# Matching a required minimum direct gap within a set of crystals that contain antimony

Aim: among 9 crystals that contain antimony, find one with a minimum direct gap of 1.135 eV (tolerance 0.080 eV). Each candidate is calculated in turn with PBE+D3, using CP2K. Previously calculated volume per atom per candidate:

| candidate | volume per atom (Å³) |
|---|---|
| Ba2SbPO6 (Fm-3m) | 13.68 |
| Sb2Se3 (Pnnm) | 27.47 |
| BiSbSe3 (Cm) | 28.44 |
| Ca4SbBr2N (I-4m2) | 26.68 |
| Zn4B3SbO10 (Cm) | 11.62 |
| NaTlSb2S4 (C2/m) | 24.86 |
| Al4SbAs3 (Amm2) | 24.83 |
| Ba2BiSbO6 (R-3) | 16.49 |
| Al4SbAs2P (P-42m) | 24.05 |

Earlier results for crystals that contain antimony show that those with a larger volume per atom mostly have a smaller minimum direct gap. Used this to choose the next candidate.

Run 1: BiSbSe3, with a minimum direct gap of 0.192 eV. Too low, so next a crystal with a smaller volume per atom: Al4SbAs2P (volume per atom 24.05 Å³), which gives 0.683 eV. Since the last result is too low, tried Ba2BiSbO6 (a smaller volume per atom, 16.49 Å³) and got 2.146 eV. Nothing found after three runs. The results and the guiding rule place the wanted volume per atom between 16.49 Å³ and 24.05 Å³. No candidate left untried lies there. Nearest was Al4SbAs2P, with 0.683 eV.